Finding the biaxial strain in the (100) plane that gives Ge2TeS (Pm) a chosen density

For Ge2TeS (Pm), the question is which biaxial strain in the (100) plane gives a density of 4.671 g/cm³ within 0.010 g/cm³. It is answered with PET-OMat-S calculations, run in UPET. For this question the available settings are -1.6, -0.8, 0, +0.8 and +1.6 %. No other values can be computed.

The first run, at 0 %, gives 4.726 g/cm³.

It is known that stretching a crystal usually lowers its density. As the value obtained so far is too high, the search moves to +0.8 %, and the result there is 4.674 g/cm³. This is close enough to the target to fall within the tolerance, and the search finishes with two runs.